The question here is which of the 12 crystals that contain titanium comes to a density of 6.115 g/cm³, to within 0.200 g/cm³. Calculations are done one candidate at a time, with PBE in GPAW.

Each candidate's mean atomic mass, known in advance, is as follows.

| candidate | mean atomic mass (u) |
|---|---|
| TiCrN2 (P3m1) | 32 |
| MgTiO3 (R-3) | 24 |
| BaTi2PbO6 (Pmm2) | 54 |
| Ti2TaVSi4 (Pmm2) | 55 |
| Zr3TiC4 (Pm-3m) | 46 |
| SrTiSnPbSe6 (F-43m) | 94 |
| TiRu2W (P4/mmm) | 108 |
| BaSrTi2Se6 (P4/mmm) | 79 |
| ZrTi2MoSi4 (Pm) | 49 |
| Ti2AlMo (Heusler) | 55 |
| HfTi2O6 (C2) | 41 |
| HfTiO4 (P4/nbm) | 48 |

Among crystals that contain titanium, a higher mean atomic mass has mostly gone with a higher density in earlier results. The search used this as a guide.

TiRu2W is calculated first and gives 12.192 g/cm³. With the result too high, the next choice is Zr3TiC4, which has a lower mean atomic mass (46 u). The calculation gives 6.199 g/cm³. This crystal meets the target within the tolerance, and the search finished after two runs.